The search covers 10 crystals of space group Cmmm and looks for a volume per atom of 14.329 Å³ within 0.400 Å³. Each candidate is calculated in turn with r2SCAN+D3(BJ) in the unnamed code.

Known mean atomic mass for all candidates:

| candidate | mean atomic mass (u) |
|---|---|
| WSiGe | 94.85 |
| HfSn3O8 | 55.22 |
| Ga2CdBi2 | 133.96 |
| AlAuF4 | 49.99 |
| Ga2CdSb2 | 99.08 |
| Ga2CdAs2 | 80.34 |
| Sr2Cu3O5 | 44.59 |
| NbW | 138.37 |
| BaSrHf2O6 | 67.79 |
| TiNb | 70.39 |

Among crystals of space group Cmmm, earlier results show that a higher mean atomic mass mostly goes with a larger volume per atom. This guides the choice of candidates.

Ga2CdBi2 comes first and gives 26.125 Å³. To lower the result, AlAuF4 is tried, with a lower mean atomic mass of 49.99 u. It gives 13.823 Å³. Linear estimate: mean atomic mass of about 53.44 u. Nearest remaining candidate: HfSn3O8 (55.22 u), giving 12.152 Å³. The result for HfSn3O8 moved away from the target, against the rule of thumb, so mean atomic mass is not all that counts. The search continues. Since the value is too low, the next candidate is TiNb, whose mean atomic mass is higher (70.39 u). Result: 17.135 Å³. A straight line through the last two results puts the target at a mean atomic mass of about 61.85 u. Of the remaining candidates, BaSrHf2O6 comes nearest (67.79 u) and gives 14.110 Å³. The search stops here, since this crystal matches 14.329 Å³.